**A target maximum zone-centre phonon frequency without LO shift among crystals that contain indium**

The search covers 11 crystals that contain indium. For each candidate, SevenNet calculates the maximum zone-centre phonon frequency without LO shift with SevenNet-l3i5. The target is 607.94 cm⁻¹, with a tolerance of 20.00 cm⁻¹. Each candidate has a mean nearest-neighbour distance from earlier calculations. These values are collected in the following table.

<table>
<tr><th>candidate</th><th>mean nearest-neighbour distance (Å)</th></tr>
<tr><td>AlGa2InSe6 (Cm)</td><td>2.4682</td></tr>
<tr><td>InAs (zinc blende)</td><td>2.6811</td></tr>
<tr><td>GaInP2 (P-4m2)</td><td>2.4494</td></tr>
<tr><td>In5BN6 (Cm)</td><td>1.9187</td></tr>
<tr><td>In4PClO4 (C2/m)</td><td>2.2682</td></tr>
<tr><td>Sc2GaInSe6 (P-3m1)</td><td>2.6791</td></tr>
<tr><td>EuAl2In2 (Imm2)</td><td>2.8548</td></tr>
<tr><td>In2BiSe4 (P4/nnc)</td><td>2.6881</td></tr>
<tr><td>InAg2AuPd (R3m)</td><td>2.8439</td></tr>
<tr><td>Sc2GaInO6 (R3)</td><td>2.0432</td></tr>
<tr><td>InN (zinc blende)</td><td>2.1906</td></tr>
</table>

Earlier results for crystals that contain indium show that those with a larger mean nearest-neighbour distance mostly have a lower maximum zone-centre phonon frequency without LO shift. This guides the choice of candidates. The search begins with InAg2AuPd, which gives a maximum zone-centre phonon frequency without LO shift of 183.47 cm⁻¹. This result is too low. The next candidate therefore has a smaller mean nearest-neighbour distance. It is Sc2GaInO6, with a mean nearest-neighbour distance of 2.0432 Å. Its result is 611.58 cm⁻¹. This crystal is the one that was looked for. The search ends here.